### Searching among films with (11-20) faces for a chosen electron affinity

Calculations with r2SCAN, run in VASP 6.6.1, are used here to find which of 15 films with (11-20) faces has an electron affinity of 3.6 eV, within a tolerance of 0.1 eV, testing one candidate at a time.

Previous calculations have established the band gap of every candidate. These values are collected in the following table.

| candidate | crystal structure | film | band gap (eV) |
|---|---|---|---|
| GaBN2(11-20) | P3m1 | 8.6 Å | 2.446 |
| AlGa2In2P5(11-20) | R3m | 7.9 Å | 1.633 |
| Cd4TeS3(11-20) | R-3m | 3.9 Å | 1.406 |
| AlCdAsSe(11-20) | R3m | 4.1 Å | 2.579 |
| GeTe(11-20) | R3m | 10.4 Å | 0.777 |
| GaIn4As5(11-20) | R3m | 4.2 Å | 1.861 |
| CaSb2O6(11-20) | P-31m | 10.6 Å | 2.440 |
| ZnCdO2(11-20) | P3m1 | 6.8 Å | 1.210 |
| GaCuO2(11-20) | R-3m | 4.5 Å | 0.873 |
| GaIn2Sb2As(11-20) | P3m1 | 6.6 Å | 0.475 |
| Zn2BeSeS2(11-20) | P3m1 | 5.6 Å | 2.654 |
| Al2InBP4(11-20) | P3m1 | 9.4 Å | 1.192 |
| AlInSbP(11-20) | R3m | 10.7 Å | 1.099 |
| Ga5Sb2As2P(11-20) | R3m | 6.2 Å | 0.458 |
| Zn2HgTe3(11-20) | P3m1 | 4.4 Å | 2.134 |

Among films with (11-20) faces, a larger band gap has mostly gone together with a smaller electron affinity in earlier results, and the search makes use of this.

For Al2InBP4(11-20), tried first, the electron affinity is 4.0 eV. To bring the value down toward the target, we take GaIn4As5(11-20), with a larger band gap of 1.861 eV. Its result is 3.5 eV. The target of 3.6 eV has now been reached closely enough, and this crystal ends the search after two runs.